Which of 8 crystals of space group P4/mmm that contain nitrogen has a density of states near the Fermi level of 0.414 states/eV per atom, within 0.010 states/eV per atom? The density of states near the Fermi level is calculated with r2SCAN in the unnamed plane-wave code, one candidate at a time.

Earlier calculations provide the volume per atom of every candidate, listed below.

```
candidate	volume per atom (Å³)
ZrTi2NbN4	10.55
Mn6NiIrN2	10.12
ZrMoN2	11.07
HfTi3N4	10.13
ZrCrN2	10.90
Cd3BN3	13.42
TiNbCN	10.42
ZrSiN2	11.40
```

For crystals of space group P4/mmm that contain nitrogen, earlier results link a larger volume per atom mostly to a lower density of states near the Fermi level. The search uses this to choose candidates.

For TiNbCN, the first candidate, the density of states near the Fermi level is 0.357 states/eV per atom.

Since the value is too low, the search moves to a smaller volume per atom: HfTi3N4 (10.13 Å³), giving 0.409 states/eV per atom.

With the result inside the tolerance of the target, this crystal is the one sought. The search took two runs.